Screening crystals that contain zinc by bulk modulus

The task: among 9 crystals that contain zinc, find one with a bulk modulus of 121.68 GPa, within 4.00 GPa. Each candidate is calculated in turn with PBE in VASP. Each candidate has a known mean nearest-neighbour distance. These values come from earlier calculations and are listed below.

```
candidate            mean nearest-neighbour distance (Å)
CsRbCaZnBr6 (F-43m)                                2.931
MgZnSe2 (P4/mmm)                                   2.720
MgZnO2 (P4/mmm)                                    2.145
Zn2Hg2SeS3 (Pmm2)                                  2.448
ZnAl2O4 (spinel)                                   1.939
MgZn2Cd2S5 (R3m)                                   2.434
Zn3CdO4 (Pm-3m)                                    2.240
BaZn4Si3 (P4/mmm)                                  2.652
MgZnO2 (Pmc2_1)                                    1.988
```

For crystals that contain zinc, earlier results help. When the mean nearest-neighbour distance is larger, the bulk modulus is mostly lower. The choice follows this trend.

Candidate one is CsRbCaZnBr6. Its calculated bulk modulus is 23.46 GPa.

This falls short. A smaller mean nearest-neighbour distance should help, so Zn2Hg2SeS3 is tried. Its mean nearest-neighbour distance is 2.448 Å, its result 56.29 GPa.

Below target, so the search turns to a smaller mean nearest-neighbour distance. MgZnO2 (Pmc2_1) has 1.988 Å and gives 122.41 GPa.

With 122.41 GPa, MgZnO2 (Pmc2_1) meets the target. In total, three runs were made.